For Pd (fcc), the question is which pressure brings the mean nearest-neighbour distance to 2.701 Å within 0.004 Å. Calculations with PBE in GPAW 26.7.0 were used to find out. It should be said that runs could only be carried out at 0, 5, 10 and 20 GPa, and no intermediate settings were considered.

I started at 0 GPa, which gives 2.786 Å.

It is known that pressure usually brings the atoms closer together. As the result up to this point was too high, this pointed towards 5 GPa, which gave 2.761 Å.

A linear estimate based on the last two runs gives about 17.0 GPa. The nearest available setting is 20 GPa, and there the result is 2.703 Å.

This lies close enough to the target of 2.701 Å, and the search was therefore stopped after three runs.